**Selection from crystals that contain silicon by volume per atom**

Using PBEsol in VASP, we calculate the volume per atom of 9 crystals that contain silicon in sequence until one reaches 19.66 Å³ within 0.30 Å³.

For all candidates, the mean atomic mass is available beforehand:

```
candidate	mean atomic mass (u)
TiSi3O8 (P-4)	21.68
La4Mn3FeSi4 (Pmm2)	74.05
KLaSi2O6 (Pmn2_1)	33.02
CdPtSi (half-Heusler)	111.86
HfSi3PbO9 (P-6c2)	43.85
Co2NiPtSi8 (I4/mmm)	49.69
La2MnCoSiGe (Pm)	82.07
Zr2HfSiN4 (Pmm2)	55.63
MgAg2SiTe4 (Aem2)	97.32
```

Guided by earlier results for crystals that contain silicon, in which the volume per atom is mostly larger where the mean atomic mass is higher, the search proceeds accordingly.

1. The search begins with Zr2HfSiN4. Its calculated volume per atom is 10.87 Å³.
2. The value is too low. Next comes MgAg2SiTe4, with a higher mean atomic mass of 97.32 u, giving 30.57 Å³.
3. From a straight line through the latest two points, the target corresponds to a mean atomic mass of about 74.23 u. We calculate La4Mn3FeSi4 (74.05 u), the closest match, and obtain 19.64 Å³.

This crystal meets the target of 19.66 Å³ within the tolerance, so the search stops here.